**A survey of crystals of space group P4/mcc that contain phosphorus in pursuit of a target formation energy**

One at a time, 11 crystals of space group P4/mcc that contain phosphorus are examined with PBE in VASP to find a crystal whose formation energy comes to -0.568 eV/atom, within 0.020 eV/atom.

Each candidate's volume per atom is known from earlier work of this kind and is shown in the following table.

| candidate | volume per atom (Å³) |
|---|---|
| Sc4CoP | 18.99 |
| Nb4FeP | 15.96 |
| Zr4FeP | 18.73 |
| Ta4MnP | 16.01 |
| Ta4NiP | 15.66 |
| Hf4FeP | 18.16 |
| Ta4CoP | 15.69 |
| Cr4NiP | 11.50 |
| Ta4FeP | 15.82 |
| Mn4CoP | 10.85 |
| Zr4MnP | 18.99 |

In crystals of space group P4/mcc that contain phosphorus, as earlier calculations show, a larger volume per atom mostly coincides with a lower formation energy. The search takes this tendency as its guide.

The first calculation, for Ta4CoP, yields -0.474 eV/atom. Too high, then. Moving to a larger volume per atom leads to Ta4MnP (16.01 Å³), for which the calculation returns -0.352 eV/atom. The result for Ta4MnP moved away from the target, against the rule of thumb, so the volume per atom is evidently not all that counts. The search continues. With the value above the target, Sc4CoP is chosen for its larger volume per atom of 18.99 Å³. Its result is -0.591 eV/atom. A linear estimate from the last two results gives a volume per atom of about 18.70 Å³. Zr4FeP is nearest among those left. Its volume per atom is 18.73 Å³, and it gives -0.564 eV/atom. That matches the target of -0.568 eV/atom, so this crystal is the one being looked for.